The aim is to find the biaxial strain in the (0001) plane at which PbI2 (CdI2 type) has a minimum direct gap of 2.001 eV (tolerance 0.005 eV). Calculations were run with LDA in Elk. The crystal structures had been relaxed beforehand with rev-vdW-DF2, not with the method used for these calculations. The available settings are limited to -3, -1.5, 0, +1.5 and +3 %.

The search begins at 0 %, which yields 2.022 eV. This is too high, and a single run does not show which direction to take, so a second run is made at +3 %. It gives 1.987 eV. A straight line through the last two runs reaches the target at about +1.8 %. The nearest available setting is +1.5 %, which gives 2.002 eV. The result falls within the tolerance, which completes the search.